**Tuning the band gap of GeO2 (rutile) by strain along [110] under uniaxial stress**

The question is at which strain along [110] under uniaxial stress the band gap of GeO2 (rutile) reaches 1.75 eV, within 0.01 eV. I answer it with r2SCAN-L calculations in VASP. My runs are limited to -2, -1, 0, +1 and +2 %.

My first setting was 0 %, which gives 1.80 eV.

That is too high, and one run does not tell me which direction to go, so I tried +1 % next. It gives 1.75 eV.

The result is within tolerance of the target, so no further runs are needed. Total: two runs.